## Finding the biaxial strain in the (001) plane at which SiGe5N8 (Pm) has a given minimum direct gap

Exercise: at which biaxial strain in the (001) plane does the minimum direct gap of SiGe5N8 (Pm) reach 2.24 eV, within 0.02 eV? We answer this with calculations using PBEsol in GPAW 26.7.0. Calculations are available only at -2.4, -1.2, 0, +1.2 and +2.4 %.

At 0 %, the first calculation gives 2.37 eV. This is too high. One run does not show which way to go. So a second run is made at +2.4 %. It gives 2.10 eV. A linear estimate from the last two runs gives about +1.2 %. The nearest available setting is +1.2 %. There we get 2.25 eV. The target of 2.24 eV is reached within the tolerance. The search ends after three runs.